For CrFe3O6 (R3), the maximum atomic spin moment depends on the biaxial strain in the (0001) plane. The search seeks a maximum atomic spin moment of 3.936 μB, within 0.004 μB. The calculations use CP2K with PBE. Runs can be made at -2, -1, 0, +1 and +2 % only.

A first calculation at −2 % yields 3.868 μB.

A result that is too low at an extreme setting leaves settings on one side only. The search therefore continued with 0 %. This run gave 3.916 μB.

The last two runs define a straight line. It meets the target at about +0.8 %. The next run is at +1 %, the nearest setting. The result is 3.936 μB.

This is close enough to the target. The search took three runs in all.

The following table summarizes the runs. Their order is the order in which they were made.

```
strain (%),max. spin moment of an atom (μB)
-2,3.868
0,3.916
1,3.936
```